Picking out one of the crystals with the spinel structure by its minimum direct gap

Among 10 crystals with the spinel structure, we look for one with a minimum direct gap of 2.099 eV, within 0.100 eV. We calculate candidates one by one with r2SCAN in GPAW 26.7.0.

We already know the mean atomic mass of every candidate, as the table shows.

\begin{tabular}{lr}
\hline
candidate & mean atomic mass (u) \\
\hline
CaCo2O4 & 31.7 \\
Mg2GeO4 & 26.5 \\
ZnAl2S4 & 35.4 \\
MnGa2O4 & 36.9 \\
MnRh2O4 & 46.4 \\
CaCo2Se4 & 67.7 \\
MgAl2O4 & 20.3 \\
CaCo2S4 & 40.9 \\
MgRh2O4 & 42.0 \\
Ga2CdS4 & 54.3 \\
\hline
\end{tabular}

Earlier results on crystals with the spinel structure point to a trend: where the mean atomic mass is higher, the minimum direct gap is mostly smaller. This trend guides the choice. Our first choice, CaCo2Se4, yields 1.083 eV. We need a higher value, so we choose Ga2CdS4, with a lower mean atomic mass of 54.3 u. Its result is 2.113 eV. With this crystal the search is complete after two runs, since it is the one we are looking for.